Question: which of 13 crystals of space group Fm-3m has a minimum direct gap of 0.95 eV, within 0.10 eV? The minimum direct gap is calculated for one candidate at a time, with PBEsol in VASP 6.6.1.

Each candidate already has a calculated formation energy. These are:

```json
[
  {"candidate": "Ag6HgCl8", "formation energy (eV/atom)": -0.460},
  {"candidate": "Li2MgZnH6", "formation energy (eV/atom)": -0.070},
  {"candidate": "Na6I3N", "formation energy (eV/atom)": -0.744},
  {"candidate": "K2TaBiO6", "formation energy (eV/atom)": -1.966},
  {"candidate": "CsTlCl3", "formation energy (eV/atom)": -1.357},
  {"candidate": "K2NbBiO6", "formation energy (eV/atom)": -1.914},
  {"candidate": "K3Sb", "formation energy (eV/atom)": -0.387},
  {"candidate": "BaCaTi2O6", "formation energy (eV/atom)": -3.198},
  {"candidate": "SrMgTi2O6", "formation energy (eV/atom)": -2.951},
  {"candidate": "ZrSn2PbO6", "formation energy (eV/atom)": -1.599},
  {"candidate": "Sr2TaInO6", "formation energy (eV/atom)": -2.750},
  {"candidate": "BaCaZr2O6", "formation energy (eV/atom)": -3.306},
  {"candidate": "BaCaHf2O6", "formation energy (eV/atom)": -3.413}
]
```

Guide for the choice: in earlier results for crystals of space group Fm-3m, a higher formation energy mostly comes with a smaller minimum direct gap.

For BaCaTi2O6, taken first, the minimum direct gap is 1.79 eV. Since the value is too high, a crystal with a higher formation energy is chosen next. This is Sr2TaInO6, with -2.750 eV/atom, and it gives 4.21 eV. For Sr2TaInO6 the value went the wrong way. The formation energy alone does not decide the outcome. Since the value is too high, a crystal with a higher formation energy is chosen next. This is Li2MgZnH6, with -0.070 eV/atom, and it gives 0.96 eV. Close enough to 0.95 eV, so this crystal is the answer. Stopped after three runs.